In this exercise we ask at which pressure the lattice parameter c of H2C4SN (P2_1/c) reaches 6.442 Å, within 0.030 Å. We answer the question with r2SCAN+D3(BJ) calculations in the unnamed code. The set of possible settings is fixed: runs can be made at 0, 2, 4 and 6 GPa, but not at any other value.

As a starting point we take 0 GPa, and the result is 6.980 Å. Since the value is too high and pressure usually shortens the lattice parameters, there is no need to test settings on the other side. The next run, at 4 GPa, produces 6.434 Å.

This lies within the tolerance of the target, so the search ends here. For an exact value of 6.442 Å, interpolation between the runs gives a setting of about 3.94 GPa.